Using LAMMPS 22 Jul 2025 with rigid-ion Morse, the search determines the biaxial strain in the (010) plane at which the mean nearest-neighbour distance of MgSiO3 (P2_1/c) equals 1.6802 Å, within a tolerance of 0.0002 Å. Runs are possible only at the following settings: -1.6, -0.8, 0, +0.8 and +1.6 %.

Starting at 0 %, the workflow obtains 1.6787 Å. It is known that stretching a crystal usually moves its atoms apart. With the value so far too low, the workflow continues on the side this indicates and calculates +0.8 %, which yields 1.6797 Å. Continuing in the same direction, which proved correct but insufficient, the run at +1.6 % yields 1.6805 Å. No available setting meets the tolerance. The target of 1.6802 Å lies between the results of the neighbouring settings +0.8 % and +1.6 %, but both miss it by too much. Of the two, +1.6 % comes closest with 1.6805 Å, and linear interpolation places the target at roughly +1.30 %.